Search over biaxial strain in the (100) plane for Mg2AgSn2 (I4_1/amd), target mean nearest-neighbour distance 2.838 Å within 0.001 Å, using SevenNet-l3i5 in SevenNet 0.13.0. Only 0, +0.75, +1.5 and +2.25 % are available as settings.

Run 1, at +1.5 %, gives 2.844 Å.

The value is too high. Since stretching a crystal usually moves its atoms apart, the next setting is 0 %, which gives 2.838 Å.

The target of 2.838 Å is met within tolerance, so the search stops here.